Control of the band gap of BeTe (zinc blende) through the pressure

This section finds the pressure that gives BeTe (zinc blende) a band gap of 0.40 eV, within 0.10 eV. All runs used r2SCAN as implemented in the unnamed plane-wave code. Only -2, -1, 0, 3, 7, 15, 30, 50, 75 and 100 GPa are available as settings for the runs.

We started at 0 GPa. This gives 2.38 eV. Since the result is too high, we tried 50 GPa to see the trend. It gives 1.11 eV. From a straight line through the last two results, the target lies at about 78.0 GPa. At 75 GPa, the closest setting, the value is 0.70 eV. A straight line through the last two runs reaches the target at about 93.3 GPa. The nearest available setting is 100 GPa, which gives 0.37 eV. The target was 0.40 eV, and this result is within the tolerance. The search ended after four runs.